Task: find the number of layers at which SnSe2 (CdI2 type) has an ionisation energy of 6.13 eV, give or take 0.01 eV. Each run uses r2SCAN in VASP. The calculations used structures already relaxed with a different method, PBE+D3(BJ). Calculations can be run at 1, 2, 3 and 5 layers, and at no other setting.

At 2 layers, the starting point, the value is 6.26 eV. That is too high. One run cannot show which way to go, so we try a second setting, at 3 layers. It gives 6.23 eV. The change was in the right direction but too small. At 5 layers, further along, we get 6.13 eV. That lies within the tolerance. The search is complete after three runs.